For SiGe3 (P-6m2), the strain along [0001] under uniaxial stress giving a uniaxial stress of 2.33 GPa, within 0.50 GPa, was sought. The runs used Tersoff in LAMMPS. Runs were available for -3, -1.5, +1.5 and +3 %, and only for these.

The search began at -1.5 %, which gave -2.48 GPa. It is known that more stretching needs more tensile stress. With the value too low, +3 % was chosen next and gave 4.50 GPa. From the last two runs, a linear estimate placed the target near +1.6 %. Since +1.5 % was the closest available setting, it was used, giving 2.29 GPa. This was within the tolerance, and the search ended after three runs.